Which of these 13 crystals that contain nitrogen has a volume per atom of 9.8 Å³, within 0.1 Å³? We calculate the volume per atom one candidate at a time with PBE+D3(BJ) in the unnamed code.

The mean atomic mass of each candidate is already known and listed here.

| candidate | mean atomic mass (u) |
|---|---|
| Si3N4 (P-43m) | 20.04 |
| BH12C3N (R3m) | 4.29 |
| PN (Pmmm) | 22.49 |
| Si3N4 (P6_3/m) | 20.04 |
| PH12C6SN3 (R3m) | 8.23 |
| Ta3N4 (P-3m1) | 85.55 |
| H2CNO (P2_1/c) | 8.81 |
| PN (rock salt) | 22.49 |
| H3C2N (P2_1/c) | 6.84 |
| TcN2 (fluorite) | 41.67 |
| BN (P-3m1) | 12.41 |
| Y2N (P4/mmm) | 63.94 |
| BN (P-1) | 12.41 |

The choice follows a trend seen for crystals that contain nitrogen. Earlier results show that a higher mean atomic mass mostly comes with a larger volume per atom. First up is BH12C3N, which gives 8.0 Å³. Below the target, so a higher mean atomic mass is next: Si3N4 (P-43m) with 20.04 u. Result: 9.9 Å³. That matches the target 9.8 Å³ within the tolerance, so this is the crystal we wanted.